Locating the biaxial strain in the (001) plane at which WO3 (ReO3 type) reached the desired maximum zone-centre phonon frequency without LO shift

The search concerned WO3 (ReO3 type): at which biaxial strain in the (001) plane would its maximum zone-centre phonon frequency without LO shift be 652.5 cm⁻¹, within 4.0 cm⁻¹? It was carried out with PBEsol in VASP. No settings other than -1.5, -0.75, 0, +0.75 and +1.5 % could be used for the runs.

The search began at −0.75 %, where the value came out at 615.5 cm⁻¹. As the result lay below the target and the direction was not yet known, a second run was made at +0.75 %. This gave 579.6 cm⁻¹. A straight line through the last two runs reached the target at about −2.30 %. The nearest available setting was −1.5 %, which gave 652.1 cm⁻¹. Since the value was within the tolerance, the search concluded, having required three runs in all.